This search fixes the biaxial strain in the (0001) plane for which AlInAsP (P3m1) reaches a maximum zone-centre phonon frequency without LO shift of 408 cm⁻¹, give or take 1 cm⁻¹. Calculations: revPBE+D3(BJ), CP2K. The setup allows runs at -2.4, -1.6, -0.8 and 0 % and at no other settings.

First run at 0 %: 398 cm⁻¹.

Since the first run already uses an extreme setting and its value is too low, the search can only move one way. -1.6 % is next and gives 417 cm⁻¹.

From the last two runs a straight line gives roughly -0.84 %. We take -0.8 % as the nearest setting. Result: 408 cm⁻¹.

That lies close enough to 408 cm⁻¹, and the search ends after three runs.